Search for the thickness of a film with (110) faces that gives ZnTe (zinc blende) the wanted ionisation energy

Here the question is at what thickness of a film with (110) faces the ionisation energy of ZnTe (zinc blende) comes to 5.187 eV within 0.008 eV, and it is answered by PBEsol calculations run in Quantum ESPRESSO 7.5. At 4.3, 6.4, 8.6 and 10.7 Å, and at no other setting, runs could be performed.

The search begins at 4.3 Å, where the result is 5.349 eV.

Here the opening run sat at a limit of the range and came out too high. The search therefore turns to the remaining side, where 8.6 Å gives 5.171 eV.

The target lies between the results at 4.3 Å and 8.6 Å, so the next run is at 6.4 Å, between the two, and gives 5.191 eV.

The result meets the target of 5.187 eV within the tolerance, which ends the search.